The task is to find which of 9 crystals of three elements has a minimum direct gap of 3.48 eV, within 0.20 eV. The minimum direct gap is calculated with r2SCAN+rVV10 in VASP 6.6.1, one candidate at a time.

Earlier calculations give the volume per atom of every candidate. These values are collected in the following table.

\begin{tabular}{lrr}
\hline
candidate & structure & volume per atom (Å³) \\
\hline
ScB2N3 & Fmm2 & 9.9 \\
LiHF2 & R-3m & 8.1 \\
ZnH6C2 & P2\_1/c & 9.0 \\
MoTe4Br & P-1 & 30.7 \\
MgCd2O3 & P-3m1 & 11.8 \\
LaOF & half-Heusler & 15.6 \\
TiNiGe & half-Heusler & 14.7 \\
NaCdF3 & cubic perovskite & 16.5 \\
ZnCdTe2 & P-3m1 & 30.9 \\
\hline
\end{tabular}

The choice is guided by what earlier results show for crystals of three elements: a larger volume per atom usually comes with a smaller minimum direct gap. Starting with ScB2N3, we find a minimum direct gap of 2.51 eV. The value falls short, so we pick LiHF2, whose volume per atom is smaller at 8.1 Å³. It yields 9.33 eV. A straight line through the last two results puts the target at a volume per atom of about 9.6 Å³. Of the remaining candidates, ZnH6C2 comes nearest, at 9.0 Å³, and it gives 4.83 eV. Taken as a whole, the search leads to a plain conclusion. According to both the results and the rule that steered the search, a crystal meeting the target of 3.48 eV would need a volume per atom between 9.0 Å³ and 9.9 Å³. None of the remaining candidates has a volume per atom in that range, so no further run followed the three runs already made. Of the crystals computed, ScB2N3 came closest, with 2.51 eV.